### Finding a crystal with the wanted shear modulus among crystals that contain silver

Which of 12 crystals that contain silver has a shear modulus of 29 GPa, within 2 GPa? We calculate the shear modulus one candidate at a time with PBEsol in the unnamed code.

Earlier calculations give the formation energy for every candidate, as the following table shows.

```
candidate,structure,formation energy (eV/atom)
CdAg5Sn2,Pmm2,-0.035
Zn2GaAgS4,I-42m,-0.674
GaCuAg,P3m1,0.020
Ca2AlAgS4,I-42m,-1.318
TaAg5,C2/m,0.181
NbAg4,I4/m,0.274
Rb2AgPdF6,I4/mmm,-1.885
CuAg2Rh,P4/mmm,0.217
GaCd2AgSe3S,Cm,-0.510
ZnAg2SnSe3S,Cm,-0.321
CuAgHgSnSe4,I-4,-0.234
NaGa2AgTe4,I-4,-0.353
```

For crystals that contain silver, earlier results link a higher formation energy to a higher shear modulus in most cases, and we pick candidates accordingly.

We start with Rb2AgPdF6, which gives 18 GPa. The value falls short, and Ca2AlAgS4 (formation energy -1.318 eV/atom, which is higher) comes next, giving 5 GPa. Contrary to the rule of thumb, the value for Ca2AlAgS4 lies further off, so the formation energy is not the whole story. Since the value is too low, we try CuAgHgSnSe4, which has a higher formation energy (-0.234 eV/atom). It gives 17 GPa. We need a higher result, so we take NbAg4, with a higher formation energy of 0.274 eV/atom. The calculation gives 37 GPa. From the last two points, a straight line gave about 0.071 eV/atom for the formation energy at the target. GaCuAg, with 0.020 eV/atom, was nearest among those left and gave 28 GPa. That makes this crystal the one we want, and we stop here.